Using LDA in SIESTA, we calculate the mean nearest-neighbour distance of 14 crystals that contain tungsten one at a time until one reaches 2.7071 Å, within 0.0200 Å.

For each candidate, the mean atomic mass is known in advance, as the following table shows.

| candidate | structure | mean atomic mass (u) |
|---|---|---|
| WMo2 | Fmmm | 125.25 |
| SrWO4 | I4_1/a | 55.91 |
| Ti3Al2W3C4 | P3m1 | 66.43 |
| WPBr | P-6m2 | 98.24 |
| IrW | P4/mmm | 188.03 |
| Al4Ni2W3 | C222 | 86.31 |
| NbW | Fd-3m | 138.37 |
| TiW | Fd-3m | 115.85 |
| Co3Cu3W2 | Amm2 | 91.89 |
| CoWP | Pnma | 91.25 |
| ZrTiWC | P-6m2 | 83.74 |
| ReWSn2S8 | P3m1 | 72.00 |
| HfTa2WC4 | R3m | 96.53 |
| WSe2 | R3m | 113.93 |

For crystals that contain tungsten, earlier results indicate that the mean atomic mass and the mean nearest-neighbour distance mostly rise together, with a higher mean atomic mass going with a larger mean nearest-neighbour distance. We let this guide the search.

We start with IrW and obtain a mean nearest-neighbour distance of 2.7364 Å.

Since the result is above the target, we turn to a crystal with a lower mean atomic mass, namely NbW (138.37 u). It gives 2.7577 Å.

This goes against the rule of thumb, since NbW lands further from the target. Other things than the mean atomic mass matter too, and the search carries on. Since the result is above the target, we turn to a crystal with a lower mean atomic mass, namely WMo2 (125.25 u). It gives 2.7024 Å.

We have therefore found the crystal in question and can stop here.